## Biaxial strain in the (0001) plane needed for a chosen mean nearest-neighbour distance in ZrSe2 (CdI2 type)

At which biaxial strain in the (0001) plane does the mean nearest-neighbour distance of ZrSe2 (CdI2 type) reach 2.679 Å, within 0.001 Å? Calculations with PBE+D3(BJ) in VASP are used to find out. The available settings are limited to -1, 0, +1 and +2 %.

First up is 0 %, giving 2.686 Å. So far the result is too high, and stretching a crystal usually moves its atoms apart. That points to -1 %, and the run there gives 2.679 Å. This is close enough to 2.679 Å, and the search ends.